The search seeks, among 13 crystals of two elements, one with a volume per atom of 15.1 Å³ to within 0.6 Å³, calculating each candidate in turn with LDA in GPAW 26.7.0. The candidates, with their known mean atomic mass:

```
candidate         mean atomic mass (u)
AgBr (rock salt)                    94
LiPb (P4/mmm)                      107
GaSi (I-4m2)                        49
TiSi (rock salt)                    38
Sn3N4 (P6_3/m)                      59
SnTe (rock salt)                   123
PtBi2 (P31m)                       204
Na2Te (P6_3/mmc)                    58
LiO (rock salt)                     11
Cu2O (Pn-3m)                        48
Al5Mo (R-3c)                        38
AuBi3 (Fm-3m)                      206
VPt (P4/mmm)                       123
```

The choice is guided by earlier results for crystals of two elements, in which the volume per atom is mostly larger where the mean atomic mass is higher. PtBi2 is taken first and gives 24.8 Å³. The value is too high. LiPb is calculated next, because its mean atomic mass of 107 u is lower. The result is 20.8 Å³. To lower the result, GaSi, with a lower mean atomic mass of 49 u, is calculated next: 16.4 Å³. Too high, so the search turns to a lower mean atomic mass, choosing TiSi (38 u), which gives 15.6 Å³. This crystal is therefore the one sought, and the search ends.